## Locating the thickness of a film with (101) faces at which BeO (P4_2/mnm) reaches a set electron affinity

The question for BeO (P4_2/mnm) is which thickness of a film with (101) faces gives an electron affinity of 1.087 eV within 0.008 eV. Runs with HISS in the unnamed code settle it. Before these calculations, all structures were relaxed with a different method, HSE06. The available runs cover 4.6, 7, 9.3 and 11.6 Å and no other settings.

The search begins at 4.6 Å, which gives 1.259 eV.

Run one was made at the edge of the available settings. Its value was too high, which leaves settings on one side only. Setting 7 Å comes next and gives 1.142 eV.

The value moved toward the target without reaching it. At 9.3 Å, further on, the result is 1.087 eV.

With this, the target is met and the search is complete.